Matching the strain normal to the plane of Ga4Te2SeS (P3m1) to a target by changing the biaxial strain in the (0001) plane

This section finds the biaxial strain in the (0001) plane that gives Ga4Te2SeS (P3m1) a strain normal to the plane of 0.96 %. The tolerance is 0.20 %. LDA calculations in CP2K are used. Calculations can be done at -2.4, -1.2, +1.2 and +2.4 % only.

The first run, at +1.2 %, gives -1.15 %. The value so far is too low. Since a crystal that is stretched in a plane usually gets thinner across it, the next setting is -2.4 %. It gives 2.05 %.

A straight line through the last two runs reaches the target at about -1.2 %. The nearest available setting is -1.2 %. It gives 1.07 %. At -1.2 %, the result of 1.07 % lies within tolerance of the target. The search ends here.